## Thickness of a film with (010) faces as a control on the ionisation energy of KCSN (Pbcm)

Using PBEsol in GPAW 26.7.0, we searched for the thickness of a film with (010) faces giving an ionisation energy of 5.972 eV for KCSN (Pbcm), to within 0.003 eV. Only the settings 6.6, 9.9, 13.1 and 16.4 Å were accessible to the calculations.

A first run at 6.6 Å gave 6.172 eV. Because the first run, at an extreme setting, already gave a value that was too high, the search could only move in one direction. 13.1 Å came next and gave 5.973 eV. It was within the tolerance, so the search stopped there.